# Band gap of crystals that contain indium: selection of a candidate

The band gap of 12 crystals that contain indium is calculated one candidate after another with r2SCAN in VASP, until one is within 0.1 eV of 0.5 eV. The crystal structures had been relaxed with PBEsol before these calculations. Known values of mean atomic mass for each candidate are given in the table.

```
candidate      structure  mean atomic mass (u)
Al2GaInP4             Cm                 45.30
InBPN                R3m                 42.65
InPt3         Cu3Au type                175.01
Sc3InN4             Cmmm                 38.21
Al3In5Sb6As2          Pm                 95.97
In5As2P3           I-4m2                 81.69
Ga2InBi3           P-3m1                146.87
Ga4InSb3As2        I-4m2                 90.88
Ga2InAs3            P3m1                 79.84
LuIn2Pt           P4/mmm                149.92
Y3Sc2InN6             Cm                 46.29
Al2GaInN4             Pm                 36.82
```

Among crystals that contain indium, a higher mean atomic mass has mostly gone together with a smaller band gap in earlier results, and the choice was made accordingly.

Ga2InBi3 is calculated first. Its band gap is 0.0 eV.

Because the result is too low, Al3In5Sb6As2 is calculated next, as its mean atomic mass of 95.97 u is lower. It gives 0.4 eV.

This is the crystal being searched for, and the search ends after two runs.